The target is a density of 19.434 g/cm³ ± 0.040 g/cm³ for Au (fcc). The pressure is varied and each setting is evaluated with PBEsol in GPAW. Calculations are available only at the following settings: 0, 2.5, 5 and 7.5 GPa.

The first setting, 0 GPa, yields 18.921 g/cm³. The result so far is too low. Given that pressure raises the density, 2.5 GPa is chosen next and yields 19.184 g/cm³. From a straight line through the last two runs, the target lies at about 4.9 GPa. The run at 5 GPa, the closest available setting, gives 19.431 g/cm³. This meets the target of 19.434 g/cm³ within tolerance, and the search stops.